Screening films that contain magnesium by band gap

Which of 10 films that contain magnesium has a band gap of 2.1 eV, within 0.1 eV? We calculate the band gap for one candidate at a time, using LDA in VASP. For each candidate, the mean nearest-neighbour distance is already known from earlier calculations. The table shows these values.

| candidate | crystal structure | film | mean nearest-neighbour distance (Å) |
|---|---|---|---|
| Mg5Al6Cd4(11-20) | – | 7 Å, Cd at the surface | 2.868 |
| MgZn2O3(11-20) | P3m1 | 4.8 Å | 1.869 |
| Mg3Sn(0001) | P6_3/mmc | 5.1 Å | 3.082 |
| MgZnO2(11-20) | R3m | 8.0 Å | 1.900 |
| MgCuO2(001) | I4_1/amd | 4.5 Å | 2.000 |
| MgF2(001) | rutile | 7.5 Å | 1.893 |
| Mg2SeS(11-20) | R3m | 10.1 Å | 2.415 |
| LuMg3(111) | – | 10 Å, Lu at the surface | 3.100 |
| Mg3ZnS4(110) | P4/mmm | 7.6 Å | 2.473 |
| MgZn2SeS2(010) | – | 12 Å, Se at the surface | 2.314 |

The choice was guided by earlier results for films that contain magnesium. In that group, those with a larger mean nearest-neighbour distance mostly have a smaller band gap.

We start with MgF2(001). The result is 6.0 eV. Since the result is too high, we look for a larger mean nearest-neighbour distance. Mg5Al6Cd4(11-20) has 2.868 Å. Its result is 0.0 eV. A linear estimate from the last two results gives a mean nearest-neighbour distance of about 2.527 Å. Mg3ZnS4(110) is the closest of the remaining candidates, with 2.473 Å. It gives 1.2 eV. The last two results give a linear estimate of about 2.177 Å for the mean nearest-neighbour distance. Among those left, MgZn2SeS2(010) is nearest, at 2.314 Å. It gives 2.1 eV. This result is within the tolerance, so the search is over. This is the crystal we wanted.